### A crystal with a chosen shear modulus among crystals that contain cadmium

Candidates from a set of 9 crystals that contain cadmium are calculated one at a time with MACE-MPA-0 in MACE 0.3.16, until one shows a shear modulus of 31.58 GPa within 0.80 GPa. For each candidate, the formation energy is known from earlier calculations and appears in the table below.

\begin{tabular}{lrr}
\hline
candidate & structure & formation energy (eV/atom) \\
\hline
Cd4S3O & Pm-3m & -0.54 \\
MgZn4Cd3O8 & P3m1 & -1.52 \\
MgZn3Cd2O6 & C2 & -1.61 \\
MgZnCd2SO3 & Pm & -1.35 \\
Cd6TeSe4S & P3m1 & -0.60 \\
AlGaIn2Cd2O8 & R3m & -1.84 \\
Zn4Cd3CuO8 & Cm & -1.25 \\
ZnCdC2O6 & R32 & -1.55 \\
Mg3Zn2CdSe6 & P3m1 & -0.96 \\
\hline
\end{tabular}

We rely on earlier results for crystals that contain cadmium, in which a higher formation energy mostly accompanies a lower shear modulus, to select among the candidates.

We start with AlGaIn2Cd2O8, whose shear modulus comes out at 40.21 GPa. This is too high, so we turn to a crystal with a higher formation energy: MgZnCd2SO3, with -1.35 eV/atom, gives 17.58 GPa. The last two results place the target at a formation energy of about -1.65 eV/atom on a straight line. Nearest among the remaining crystals is MgZn3Cd2O6 (-1.61 eV/atom), which gave 31.04 GPa. This crystal therefore matches the target of 31.58 GPa, and the search stops after three runs.